**Tuning the strain normal to the plane of GaInSb2 (P3m1) by biaxial strain in the (0001) plane**

For GaInSb2 (P3m1), the biaxial strain in the (0001) plane is sought at which the strain normal to the plane equals −1.093 % to within 0.100 %. The runs use PBEsol in GPAW 26.7.0. Calculations can be done at -2, -1, +1 and +2 % and at no other setting.

At +1 %, the first run gives −0.504 %.

It is known that a crystal that is stretched in a plane usually gets thinner across it. With the current value too high, the search continues at +2 %, which yields −1.095 %. With this value the target of −1.093 % is met, and no further run is needed.